The task is to find, among 10 crystals that contain oxygen, a crystal whose band gap is 5.99 eV within 0.20 eV. Each candidate is computed in turn with revPBE+D3(BJ) in SIESTA.

From earlier calculations we already have the volume per atom for every candidate:

```
candidate           volume per atom (Å³)
SnO2 (rutile)                      12.75
Mg3ZnO4 (P4/mmm)                    9.48
RbCuO (I4/mmm)                     21.40
Ga2O3 (C2/m)                       10.88
Na2CO3 (C2/m)                      11.45
BeO (wurtzite)                      6.89
Li2PNO2 (Cmc2_1)                    9.41
RbClO3 (R3m)                       17.91
MgSnO2 (P2_1/m)                    15.69
ZnAu2O4 (I4_1/amd)                 13.99
```

To guide the choice, we use a trend from earlier results for crystals that contain oxygen: those with a larger volume per atom mostly have a smaller band gap.

1. A first calculation on RbClO3 returns 4.76 eV.
2. Too low, then. Next is MgSnO2, whose volume per atom of 15.69 Å³ is smaller, and it yields 1.62 eV.
3. For MgSnO2, the outcome runs against the tendency, so volume per atom does not account for everything. The search goes on. As the value falls short of the target, the next candidate should have a smaller volume per atom. This is BeO, at 6.89 Å³, which gives 7.62 eV.
4. From a linear estimate, the target corresponds to a volume per atom near 9.28 Å³. The closest remaining crystal is Li2PNO2, at 9.41 Å³, and its result is 6.04 eV.

Since this crystal meets the target, the search is complete after four runs.